Calculations with PET-MAD-S 1.6 in UPET 0.3.1 determine the biaxial strain in the (111) plane at which the density of BaTiO3 (cubic perovskite) comes to 6.170 g/cm³, within 0.010 g/cm³. Runs are available only at -3, -2, -1 and 0 %.

A first calculation at 0 % yields 6.079 g/cm³. It is known that stretching a crystal usually lowers its density. The value so far being too low, -1 % was chosen next and gave 6.171 g/cm³. This meets the target of 6.170 g/cm³ within the tolerance, and the search stops after two runs. Interpolating between the runs places exactly 6.170 g/cm³ at about -0.99 %.